This part concerns SnSiO4 (P2). Using PBEsol calculations in VASP, I search for the strain along [010] under uniaxial stress at which its volume per atom is 14.84 Å³, give or take 0.01 Å³. I can only run calculations at the following settings: -0.75, 0, +0.75 and +1.5 %.

I started at -0.75 %, which gives 14.76 Å³.
The value so far was too low. Since stretching a crystal usually gives it more volume, I moved to 0 %, on the side this points to, and obtained 14.84 Å³.
This result lies within the tolerance, and I ended the search at this point.